We want to find the biaxial strain in the (0001) plane at which SiSnC2 (P3m1) has a volume per atom of 13.03 Å³, within 0.02 Å³. The runs are done with PBEsol in VASP. Keep in mind that calculations are available only at -2.25, -1.5, -0.75 and 0 %, so the answer has to be one of these settings.

Starting at -2.25 %, we find 12.55 Å³. So far the result is too low. Recall that stretching a crystal usually gives it more volume. Following that, we try -0.75 % next and obtain 12.88 Å³.

Drawing a straight line through the last two results, we expect the target at about -0.07 %. The nearest setting we can use is 0 %, and it gives 13.04 Å³. This meets the target of 13.03 Å³ within the tolerance, so no further runs are needed.

The table below lists all runs described above, in the order in which they were made.

| strain (%) | volume per atom (Å³) |
|---|---|
| -2.25 | 12.55 |
| -0.75 | 12.88 |
| 0 | 13.04 |